This search looks among 12 crystals of three elements for a band gap of 4.038 eV, within 0.100 eV, calculating one candidate at a time with PBE+D3(BJ) in ABINIT 10.8.3. All calculations start from structures relaxed with r2SCAN. The mean atomic mass of each candidate is already known and is listed below.

| candidate | structure | mean atomic mass (u) |
|---|---|---|
| CsBrO3 | R3m | 52.2 |
| Si3GeO8 | C2/m | 23.7 |
| K2SnCl6 | P2_1/c | 45.5 |
| SnSiO4 | Pmmm | 35.1 |
| NaLuS2 | R-3m | 65.5 |
| Rb5AgTe3 | P-62m | 102.0 |
| KBrO3 | R3m | 33.4 |
| Si3SnO8 | C2/m | 27.6 |
| LiBrO3 | R3m | 27.0 |
| In2SbP | P3m1 | 95.6 |
| MgZnO2 | Cm | 30.4 |
| ZnBe2F6 | C222 | 21.9 |

Guiding the choice here is a trend from earlier results for crystals of three elements, in which a higher mean atomic mass mostly comes with a smaller band gap. The first candidate is Si3SnO8, with a band gap of 3.459 eV. ZnBe2F6 follows, as its mean atomic mass of 21.9 u is lower and the last result was too low. The result is 6.060 eV. The last two results, joined by a straight line, suggest a mean atomic mass near 26.3 u. Next is LiBrO3 (27.0 u), the closest remaining, with 3.834 eV. Drawing a straight line through the last two results points to a mean atomic mass of about 26.5 u. Si3GeO8, with 23.7 u, is nearest among those left and gives 4.009 eV. Here the result falls within the tolerance, identifying this crystal as the one looked for.